Finding the biaxial strain in the (001) plane for a set volume per atom in TiTaAl6 (Cmmm)

The search varies the biaxial strain in the (001) plane until the volume per atom of TiTaAl6 (Cmmm) matches 15.793 Å³ within 0.080 Å³, using LDA in GPAW. Only the settings -3, -1.5, 0, +1.5 and +3 % are available for this search.

The initial setting is 0 %, and the result is 15.216 Å³. So far the result is too low, and stretching a crystal usually gives it more volume. The next run therefore uses +1.5 % and yields 15.621 Å³. The last step moved the right way but not far enough, so the next run goes further, to +3 %. It gives 16.036 Å³. No available setting meets the target of 15.793 Å³. It lies between the results for the neighbouring settings +1.5 % and +3 %, neither of which comes close enough. The nearer one, +1.5 %, gives 15.621 Å³, and linear interpolation places the target near +2.1 %.